**A crystal with the target bulk modulus among crystals that contain aluminium**

This section describes how I searched 13 crystals that contain aluminium for a bulk modulus of 73 GPa (within 5 GPa), computing the bulk modulus for each candidate in turn with PET-OMat-S in UPET. Each candidate's volume per atom was already available from earlier calculations. I list them here.

| candidate | structure | volume per atom (Å³) |
|---|---|---|
| Li2AlPt | F-43m | 13.80 |
| Al2Ga2SbAs3 | Cm | 25.13 |
| AlGa2SbAs2 | I-4m2 | 25.69 |
| Zr4Al2CN | P-31m | 17.00 |
| GaAlAs2 | R3m | 23.68 |
| LaZn2AlAs | P4/nmm | 20.74 |
| Hf4AlInC2 | P-6m2 | 17.25 |
| K2NaAlP2 | Ibam | 25.77 |
| ScAlB4 | Pmmm | 9.16 |
| Al2Ga6PN7 | Cm | 12.43 |
| Al2O3 | R-3c | 8.75 |
| Al5GaAs4P2 | Cm | 22.63 |
| AlInFe2Cu2 | P-6m2 | 13.95 |

In earlier results for crystals that contain aluminium, the ones whose volume per atom is larger mostly have a bulk modulus that is lower. This trend, which I apply only within crystals that contain aluminium, guided the choice.

For the first candidate, Li2AlPt, the calculation gives 84 GPa. Because this is too high, I picked AlInFe2Cu2 next, with a larger volume per atom (13.95 Å³). The calculation yields 111 GPa. Contrary to expectation, AlInFe2Cu2 ends up further from the target, a reminder that the volume per atom is not all that counts. I continued from this point. Since the result exceeds the target, the next candidate has a larger volume per atom. I took Hf4AlInC2 (17.25 Å³) and obtained 132 GPa. This does not follow the rule of thumb: Hf4AlInC2 lies further from the target. The volume per atom alone therefore does not decide the result, and I continued. To bring the result down, I turned to GaAlAs2, which has a larger volume per atom of 23.68 Å³. Its result is 63 GPa. Linearly, the last two results suggest a volume per atom of roughly 22.75 Å³. The nearest remaining candidate, Al5GaAs4P2 (22.63 Å³), gives 70 GPa. This crystal is therefore the one I was looking for.